Which of these 8 crystals of space group P4/mmm has a bulk modulus of 22.47 GPa, within 5.00 GPa? We calculate the bulk modulus one candidate at a time with LDA in VASP. Earlier calculations give the volume per atom of each candidate. The table below lists them.

```
candidate  volume per atom (Å³)
SrNbSeO2                  16.72
Mg3ZnSe4                  19.22
BaNbSO2                   16.32
SrNbTeO2                  18.78
K2HCl                     25.88
SrNbSO2                   15.62
AuPd                      15.36
LuYN2                     13.35
```

Among crystals of space group P4/mmm, a larger volume per atom has mostly gone with a lower bulk modulus in earlier results. That guides which candidate we try. We start with AuPd: 211.71 GPa. Too high. We move to a larger volume per atom and take K2HCl, with 25.88 Å³, which gives 21.41 GPa. That matches the target 22.47 GPa within the tolerance, so this is the crystal we wanted.